The target is a lattice parameter a of 4.363 Å for SiC (zinc blende), within 0.003 Å. The setting to vary is the pressure. Each run uses PBE in VASP 6.6.1. We can run the calculation at 0, 2.5, 5, 7.5 and 10 GPa, and at no other setting.

The search begins at 5 GPa. This gives 4.347 Å.

The value so far is too low. We know that pressure usually shortens the lattice parameters. The next setting is therefore 2.5 GPa. It gives 4.363 Å.

This matches the target of 4.363 Å within the tolerance. The search ends after two runs.